Goal for Ta2SiGe (Pmm2): find the strain along [010] under uniaxial stress that gives a Fermi velocity of 6.98 ×10⁵ m/s, to within 0.01 ×10⁵ m/s. Runs are done in CP2K at the PBE level. Calculations are limited to 0, +0.5, +1 and +1.5 %.

The first setting tried is 0 %, which gives 6.73 ×10⁵ m/s.

Too low on the first run, which already used an extreme setting. The remaining choices all lie on one side. Trying +0.5 %: 6.80 ×10⁵ m/s.

Drawing a straight line through the two latest results points to roughly +1.79 %. At +1.5 %, the nearest setting, the value is 6.98 ×10⁵ m/s.

This meets the target of 6.98 ×10⁵ m/s. Search ends.